### Looking through crystals of space group P-42_1m for a suitable minimum direct gap

There are 11 crystals of space group P-42_1m to choose from, and the one wanted has a minimum direct gap of 4.67 eV, to within 0.10 eV. Its minimum direct gap is found by calculations with HSE06@PBE in GPAW, done for one candidate after another. The crystal structures used here had been relaxed beforehand with a different method, PBE.

Before the search starts, the mean atomic mass of each candidate is known. The values are given below.

| candidate | mean atomic mass (u) |
|---|---|
| WSiO4 | 45.99 |
| GeSnO4 | 42.56 |
| Y2Si3N4O3 | 30.51 |
| Y2Si3P4O3 | 36.16 |
| HfSnO4 | 60.20 |
| Lu2Si3N4O3 | 44.85 |
| Li3PSe2S2 | 34.23 |
| Y2Si3As4O3 | 50.81 |
| MgNb2O6 | 34.01 |
| AlGaWO6 | 41.84 |
| ZrSiO4 | 30.55 |

Among crystals of space group P-42_1m, the minimum direct gap has mostly been found to decrease as the mean atomic mass becomes higher in earlier results, so this helped decide which candidate to try next.

1. The search starts with MgNb2O6, which gives 4.56 eV.
2. Since the result is below the target, a crystal with a lower mean atomic mass is chosen next. This is ZrSiO4, whose mean atomic mass is 30.55 u, and it gives 4.76 eV.

The result is within the tolerance, which means this crystal is the answer, found after two runs.